# The strain along [110] under uniaxial stress at which V2Se8I (I422) reaches a target volume per atom

We search for the strain along [110] under uniaxial stress that sets the volume per atom of V2Se8I (I422) to 26.99 Å³ within 0.03 Å³. Each run uses PBE in GPAW 26.7.0. Calculations are available only at -1.5, -0.75, 0, +0.75 and +1.5 %.

The first run, at -1.5 %, gives 26.91 Å³. The current result is too low. It is known that stretching a crystal usually gives it more volume. This points to -0.75 %, which yields 27.04 Å³. No available setting meets the target. The neighbouring settings -1.5 % and -0.75 % bracket 26.99 Å³, but both miss the tolerance. -0.75 % comes closest and gives 27.04 Å³. A straight line between the two results crosses the target near -1.04 %.